**Tuning the mean nearest-neighbour distance of IrRu5WMo (Amm2) by shear strain between [100] and [001]**

Using Quantum ESPRESSO 7.5 with PBEsol, we search for the shear strain between [100] and [001] giving IrRu5WMo (Amm2) a mean nearest-neighbour distance of 2.6265 Å, within 0.0020 Å. The available settings are 0, +1.2, +2.4 and +3.6 %, and runs are limited to these.

Starting at 0 %, the calculation yields 2.6655 Å.

Starting from an extreme setting left just one direction open once the first value proved too high. Next in line is +1.2 %, which yields 2.6531 Å.

The linear estimate from the last two runs is about +3.8 %. At +3.6 %, the nearest setting available, the result is 2.6255 Å.

The target of 2.6265 Å is thus met within the tolerance after three runs.

The runs described above are listed below in the order they were made.

```
strain (%)  mean nearest-neighbour distance (Å)
0                                        2.6655
1.2                                      2.6531
3.6                                      2.6255
```